# Choice of pressure for a set mean nearest-neighbour distance of NiCuPdSn (F-43m)

This entry seeks the pressure at which NiCuPdSn (F-43m) has a mean nearest-neighbour distance of 2.6108 Å. A deviation of 0.0020 Å is accepted. The runs use PET-OMAD-S in UPET 0.3.1. The permitted settings are 0, 2.5, 5 and 7.5 GPa. Runs at other settings are not possible.

At 0 GPa the result is 2.6360 Å.
The result up to now is too high. The relevant fact is that pressure usually brings the atoms closer together. This points toward 2.5 GPa. At 2.5 GPa the value is 2.6227 Å.
The last two runs define a straight line. It meets the target at about 4.7 GPa. At 5 GPa, the nearest setting, the value is 2.6104 Å.
The target is met at 5 GPa. The value there is 2.6104 Å. The search used three runs.